For W7Mo (P-4m2), the strain along [110] under uniaxial stress that gives a volume per atom of 16.27 Å³, within 0.01 Å³, is sought here with PET-MAD-S 1.6 in UPET. The accessible settings are limited to -2, -1, 0, +1 and +2 %, and no intermediate values can be run.

Starting at 0 %, the result is 16.13 Å³. So far the result is too low, and stretching a crystal usually gives it more volume. This points to +1 % as the next setting, which yields 16.20 Å³. A straight line through the last two runs reaches the target at about +2.0 %. The nearest available setting is +2 %, which gives 16.26 Å³. This meets the target of 16.27 Å³ within the tolerance, and no further runs are needed after three runs.

In order of execution, the runs discussed so far are summarized below.

\begin{tabular}{lr}
\hline
strain (\%) & volume per atom (Å³) \\
\hline
0 & 16.13 \\
1 & 16.20 \\
2 & 16.26 \\
\hline
\end{tabular}